We search 11 crystals of space group Pmm2 for a maximum zone-centre phonon frequency without LO shift of 261 cm⁻¹ within 7 cm⁻¹, running PET-OMat-S in UPET on one candidate after another. The following table gives the mean atomic mass of every candidate.

\begin{tabular}{lr}
\hline
candidate & mean atomic mass (u) \\
\hline
Nb3V3GeSn & 78 \\
CoCuPdSn & 87 \\
ZrTaV2Si4 & 61 \\
AlGaSbP & 62 \\
Cu2AgIr & 107 \\
CoNiAsP & 56 \\
WMoN2 & 77 \\
LaPt2SiGe & 126 \\
TiNi3Cu3W & 75 \\
Fe2CoNi3Pd2 & 70 \\
CoCuAgSn & 87 \\
\hline
\end{tabular}

Among crystals of space group Pmm2, those with a higher mean atomic mass mostly have a lower maximum zone-centre phonon frequency without LO shift, according to earlier results. We use this to choose the next candidate.

The first candidate is CoCuAgSn, with a maximum zone-centre phonon frequency without LO shift of 227 cm⁻¹. That is too low, so the next candidate has a lower mean atomic mass: Nb3V3GeSn, at 78 u. It gives 249 cm⁻¹. Fitting a straight line to the last two points gives a mean atomic mass of roughly 73 u. Of the remaining crystals, TiNi3Cu3W comes closest at 75 u. It yields 261 cm⁻¹. This crystal satisfies the target of 261 cm⁻¹ within the tolerance, and the search closes after three runs.